For WSe2 (P6_3/mmc), the question is which number of layers gives an electron affinity of 3.745 eV, within 0.020 eV. Calculations with PBE+D3(BJ), run in VASP, are used to answer it. Calculations are available only at the following settings: 1, 2, 3 and 4 layers.

We begin at 4 layers, where the calculation gives 3.798 eV. The search began at one boundary of the settings, where the value proved too high. Moving to the only side left, it tries 3 layers and finds 3.754 eV. Since this lies within the tolerance, the search is finished.